Search among 11 point defects in crystals that contain gallium for a maximum gap near the Fermi level of 0.589 eV, within 0.100 eV. Each maximum gap near the Fermi level is calculated separately, with r2SCAN+rVV10 in the unnamed code. Each candidate has a known distance to the site's neighbours from earlier work. The values are these:

\begin{tabular}{lrrr}
\hline
candidate & crystal structure & defect & mean distance to neighbours (Å) \\
\hline
SrAlGaS4 & P4/nbm & Sn-doped, cell of 28 atoms & 2.54 \\
Ga2In2Se3S & P3m1 & Si-doped, +1\% biaxial strain in the (0001) plane, cell of 32 atoms & 2.44 \\
Ga3InTeS3 & P3m1 & Pb-doped, cell of 32 atoms & 2.94 \\
AlGaIn2N4 & Cm & 16.7\% Si & 1.79 \\
AlGa3O6 & R3 & Zn-doped, cell of 40 atoms & 2.06 \\
GaBO3 & R-3c & Zn-doped, cell of 40 atoms & 1.77 \\
Ga2TeS2 & I4\_1md & Se-doped, cell of 30 atoms & 2.37 \\
LaGaO3 & R-3c & Sn-doped, cell of 40 atoms & 2.10 \\
InGaZnO4 & R3m & Mn-doped, cell of 49 atoms & 2.07 \\
GaAgO2 & Pna2\_1 & Al-doped, cell of 32 atoms & 1.76 \\
Al2GaAsP2 & I-4m2 & 25\% Pb & 2.71 \\
\hline
\end{tabular}

The choice rests on earlier results for point defects in crystals that contain gallium. In these, the maximum gap near the Fermi level mostly falls as the distance to the site's neighbours rises. Sn-doped SrAlGaS4 is calculated first. It gives 2.243 eV. Since the result is too high, the next candidate has a larger distance to the site's neighbours. This is Pb-doped Ga3InTeS3, with 2.94 Å. Its result: 0.359 eV. Since the result is too low, the next candidate has a smaller distance to the site's neighbours. This is Al2GaAsP2 with 25% Pb, with 2.71 Å. Its result: 0.604 eV. The result is within the tolerance. The search ends with this crystal.